Setting the biaxial strain in the (001) plane for a target density in BaNaZrBiO6 (F-43m)

Which biaxial strain in the (001) plane brings the density of BaNaZrBiO6 (F-43m) to 6.44 g/cm³, give or take 0.02 g/cm³? Runs with PBE in VASP settle it. The available runs cover -2.4, -1.2, 0, +1.2 and +2.4 % and nothing in between.

A first run at +1.2 % returns 6.09 g/cm³. The value so far is too low. Since stretching a crystal usually lowers its density, the next setting to try is 0 %, which gives 6.21 g/cm³. Drawing a straight line through the last two points puts the target near -2.3 %. The closest setting we can use is -2.4 %, and it yields 6.44 g/cm³. This lies close enough to the target to end the search.